The question is which of 13 crystals that contain sulfur has a maximum zone-centre phonon frequency without LO shift of 534 cm⁻¹, within 5 cm⁻¹. The maximum zone-centre phonon frequency without LO shift is calculated for one candidate at a time with r2SCAN in the unnamed plane-wave code.

The mean nearest-neighbour distance of each candidate is known from earlier calculations and is listed below.

```
candidate           mean nearest-neighbour distance (Å)
BeHg2S3 (Imm2)                                     2.26
AgSbS2 (R3m)                                       2.57
ZnCdHgS3 (Imm2)                                    2.45
GaAuS2 (I-42d)                                     2.35
Zn3Cd3Se2S4 (P3m1)                                 2.43
Mg4Te3S (Cm)                                       2.63
CaMg2ZnCd2S6 (Cm)                                  2.45
BaSrCu2S2F2 (P4mm)                                 2.45
ZnCd3S4 (I-42m)                                    2.42
CdSbS2Br (C2/m)                                    2.60
MgS (P4_2/mnm)                                     2.43
VS2 (rutile)                                       2.29
SrLi2SnS4 (I-42m)                                  2.50
```

The choice is guided by earlier results for crystals that contain sulfur. In these, crystals with a larger mean nearest-neighbour distance mostly have a lower maximum zone-centre phonon frequency without LO shift.

1. Zn3Cd3Se2S4 is calculated first and gives 332 cm⁻¹.
2. Since the value is too low, a smaller mean nearest-neighbour distance is needed. VS2 has 2.29 Å and gives 426 cm⁻¹.
3. That is too low, so the next candidate should have a smaller mean nearest-neighbour distance: BeHg2S3, with 2.26 Å. It gives 535 cm⁻¹.

So this is the crystal that fits the target of 534 cm⁻¹. The search ends after three runs.